To find the pressure at which the longitudinal speed of sound of BN (wurtzite) comes to 16.15 km/s, give or take 0.02 km/s, I did a series of PBEsol runs in Quantum ESPRESSO. Runs are possible at 0, 2.5, 5, 7.5 and 10 GPa and at no other settings.

I started at 0 GPa, which gives 16.07 km/s.

The next run uses 2.5 GPa and gives 16.15 km/s. I chose it because the first run, made at the extreme setting, gave a result that was too low, so only settings on one side were left.

2.5 GPa gives 16.15 km/s, close enough to 16.15 km/s. Done after two runs.